Among 14 crystals that contain nitrogen, we look for one with a mean nearest-neighbour distance of 2.2298 Å, within 0.0100 Å. Each candidate is calculated in turn, using PET-OMat-S in UPET 0.3.1. As a guide, the following table lists the mean atomic mass of each candidate, which is known beforehand.

```
candidate,mean atomic mass (u)
Sc3In2N5 (C2/m),43.5
Al2GaN3 (Cmcm),27.6
Nb2MoN3 (P4/mmm),54.0
ZrNbCN (P3m1),52.5
HfSiGe4N8 (C2/m),43.5
TaCrN2 (P-6),65.2
TaNb2CN2 (Amm2),67.8
AlIn2B3N6 (P31m),31.1
Ti3CN (R-3),33.9
LiCuPbN2 (P-4m2),61.1
Al2GaN3 (P6_3mc),27.6
Hf4In2CN (P-3m1),121.2
VBrN (Cmmm),48.3
Sc2AlGaN4 (R3m),30.3
```

Among crystals that contain nitrogen, a higher mean atomic mass has mostly gone together with a larger mean nearest-neighbour distance in earlier results, and we use this to choose.

For the first candidate, Ti3CN, the calculation gives 2.0964 Å. To bring the value up, we pick ZrNbCN, whose mean atomic mass of 52.5 u is higher. This yields 2.2590 Å. The linear estimate from the last two results places the target near a mean atomic mass of 49.2 u. The closest remaining candidate is VBrN, at 48.3 u, which yields 2.1235 Å. The search ends without a match. On the results so far and the rule guiding the search, the crystal sought should have a mean atomic mass between 48.3 u and 52.5 u, yet none of the untried candidates falls in that range. The closest result was that of ZrNbCN, at 2.2590 Å.